Let's search 14 crystals that contain germanium for one whose band gap comes to 0.524 eV, within 0.100 eV, calculating one candidate at a time with PBEsol+D3(BJ) in VASP 6.6.1. One thing to keep in mind is that the structures were relaxed beforehand with a different method, PBEsol. Each candidate comes with a known mean atomic mass:

```
candidate,structure,mean atomic mass (u)
Ge2Sn,P-3m1,88
GeS2,I-42d,46
SiGe3Sn2,Cm,81
SiGeO4,P321,27
MgGeN2,Pna2_1,31
MgGa2GeN4,I-4,37
Si2GeN4,P2_1/m,26
Si3Ge3N8,Pm,30
BaGe3,P6_3/mmc,89
SiGe2Pb,R3m,95
CsKGe2Cl6,P4/mmm,53
Si5GeN8,R-3m,23
GeSn,P3m1,96
Si3Ge3N8,C2,30
```

Here is what guides the choice: among crystals that contain germanium, a higher mean atomic mass mostly goes with a smaller band gap, going by earlier results. Starting with BaGe3, we get a band gap of 0.000 eV. This undershoots. The search turns to SiGe3Sn2, whose mean atomic mass is lower at 81 u. The result is 0.000 eV. Below the target. Next is CsKGe2Cl6, whose mean atomic mass is lower at 53 u, giving 0.490 eV. This is the crystal that meets 0.524 eV, and we stop.